We search 12 crystals that contain nickel for a Debye temperature of 308.64 K, within 10.00 K, using MACE-MPA-0 calculations in MACE 0.3.16, one candidate after another.

Known from earlier calculations, the volume per atom of each candidate is given in the following table.

| candidate | volume per atom (Å³) |
|---|---|
| LiNiSn2 (P-3m1) | 20.472 |
| FeNiPdPt (P2/m) | 13.872 |
| Ni2PtRuGe4 (Pm) | 15.041 |
| Fe2Co3Ni6Ru (Cm) | 11.371 |
| Co2NiRuSi4 (R-3m) | 11.263 |
| GaCo4Ni3 (P4/mmm) | 11.274 |
| NiSn2 (P-3m1) | 21.075 |
| FeCoNi2 (P4/mmm) | 11.216 |
| Ni6As2P (P-6) | 12.188 |
| Co3Ni3PtW (P-4m2) | 11.998 |
| Ti3Co2NiSi3 (Amm2) | 13.039 |
| CoNiPt2 (Pmm2) | 13.600 |

To pick the next candidate, we use a trend seen in earlier results for crystals that contain nickel: a larger volume per atom mostly comes with a lower Debye temperature.

As a first candidate, FeNiPdPt gives 356.00 K. Too high. A larger volume per atom is needed, so Ni2PtRuGe4 (15.041 Å³) is next, giving 310.07 K. This crystal matches the target of 308.64 K within the tolerance, so it is the one we were looking for.